**Search over biaxial strain in the (010) plane for a chosen density of W2MoO9 (Cmmm)**

The task is to find the biaxial strain in the (010) plane at which the density of W2MoO9 (Cmmm) reaches 6.2 g/cm³, within 0.1 g/cm³. Calculations with LDA in SIESTA answer this. Calculations are available only at -4.5, -3, -1.5 and 0 %.

The search starts at −3 %. The result is 6.0 g/cm³.

A result that is too low calls for a change of setting. The change is chosen because stretching a crystal usually lowers its density. −4.5 % is taken next. It yields 6.2 g/cm³.

This value is close enough to the target. The search is complete.